Using MACE-MPA-0 in MACE 0.3.16, we look for the share of Cl replaced by I at which InTlBrCl (P4mm) reaches a mean nearest-neighbour distance of 3.4246 Å, allowing a deviation of 0.0100 Å. It is worth keeping in mind that the runs are limited to a fixed set of settings, namely 0, 25, 50, 75 and 100 %.

We start at 0 % and obtain 3.2243 Å. Since the first run, made at the end of the range, gave a value that was too low, every setting that could raise it lies on the same side. We take 50 % next and find 3.2646 Å. The direction is right, but the target has not been reached. The next run, at 75 %, yields 3.3100 Å.

The last step went the right way but not far enough, so the next run is at 100 %, further on. It gives 3.4270 Å. The result therefore meets the target of 3.4246 Å within the tolerance, and we end the search. If we interpolate between the runs, the value 3.4246 Å itself is reached at roughly 99.5 %.

The runs described above are listed in the next table in the order in which they were made.

```
share replaced (%)  mean nearest-neighbour distance (Å)
0                                                3.2243
50                                               3.2646
75                                               3.3100
100                                              3.4270
```